### A set formation energy sought among crystals of space group P-3m1

Aim of this series: pick out, from 15 crystals of space group P-3m1, a crystal with a formation energy of -2.7535 eV/atom within 0.0600 eV/atom, calculating one candidate at a time with PBE in VASP.

The table gives the known mean atomic mass of every candidate.

| candidate | mean atomic mass (u) |
|---|---|
| TiAl3Co2 | 41.1 |
| Ti2InS3 | 51.1 |
| Zr2MoN3 | 53.4 |
| Nb2MoN3 | 54.0 |
| ZrV2N3 | 39.2 |
| NdMg5Cr4 | 47.4 |
| Na5LiF6 | 19.7 |
| CaLa2Hf | 124.1 |
| Co3Ni2Pd | 66.8 |
| Cu2SiSnO4 | 42.2 |
| CaLa2Sc | 90.7 |
| LiCuSn2 | 77.0 |
| CeCuSiH | 58.2 |
| Ag3I2Br | 109.6 |
| HfTa5C6 | 96.3 |

The next candidate was chosen using earlier results for crystals of space group P-3m1, in which a higher mean atomic mass mostly came with a higher formation energy. The first crystal calculated was TiAl3Co2, with a result of -0.2034 eV/atom. Too high, so a crystal with a lower mean atomic mass was taken next: Na5LiF6 (mean atomic mass 19.7 u). It gave -2.7412 eV/atom. Its result lay within the tolerance, so this was the crystal looked for. The search ended after two runs.